Setting the minimum direct gap of Al4GaP5 (I-4) through the thickness of a film with (100) faces

At what thickness of a film with (100) faces does the minimum direct gap of Al4GaP5 (I-4) come to 1.17 eV, within 0.02 eV? The runs below, done with PBE in Quantum ESPRESSO 7.5, answer this. Keep in mind that we can run it at 4.4, 8.7, 13.1 and 17.4 Å, and at no other setting.

The first run, at 8.7 Å, gave 1.02 eV. This is below the target, but a single run doesn't show which way to move. A second run at 17.4 Å gave 1.18 eV. This result is close enough to 1.17 eV, so no further runs are needed. The search took two runs in total.